We ask what biaxial strain in the (010) plane brings the density of TaNb2W3C5 (Cm) to 12.99 g/cm³, allowing a deviation of 0.03 g/cm³. The answer is sought through calculations with r2SCAN in VASP. The calculations, however, can be carried out only at the settings -2, -1, 0, +1 and +2 %, and the answer must therefore be sought among these values.

A first calculation at 0 % yields 12.66 g/cm³.

It is known that stretching a crystal usually lowers its density. With the current value too low, this fixes the side on which the search must continue, and the run with -2 % returned 12.99 g/cm³.

This meets the target 12.99 g/cm³ within the tolerance, which concludes the search after two runs.